Goal: among 12 crystals of three elements, a crystal with an effective hole mass of 1.6 mₑ (within 0.1 mₑ). Each candidate was run singly with PBE in Elk. Values of band gap from earlier calculations, one per candidate:

| candidate | structure | band gap (eV) |
|---|---|---|
| Zn4TeSe3 | P-43m | 0.96 |
| NaLiSe | half-Heusler | 2.50 |
| LiInS2 | I-42d | 2.15 |
| GaBP2 | P-4m2 | 0.38 |
| ZnCdTe2 | P3m1 | 0.62 |
| GaBiO3 | R-3c | 2.45 |
| LiAlO2 | R-3m | 6.18 |
| ZnHgS2 | P3m1 | 0.37 |
| K2BrCl | P4/mmm | 4.62 |
| Hf3SnC4 | P-43m | 0.58 |
| NaLiS2 | P6_3/mmc | 0.88 |
| Na5Br4Cl | I4/mmm | 4.16 |

Among crystals of three elements, a larger band gap had mostly gone with a larger effective hole mass in earlier results. The search was steered by this.

The first crystal calculated was GaBiO3, with a result of 1.0 mₑ.

Too low, so a crystal with a larger band gap was taken next: Na5Br4Cl (band gap 4.16 eV). It gave 1.3 mₑ.

A linear estimate gave a band gap of about 5.87 eV for the target. Among the remaining crystals, LiAlO2 (6.18 eV) came nearest. It gave 1.8 mₑ.

Since the value was too high, the next candidate needed a smaller band gap. K2BrCl, at 4.62 eV, was run and gave 1.6 mₑ.

Its result lay within the tolerance, so this was the crystal looked for. The search ended after four runs.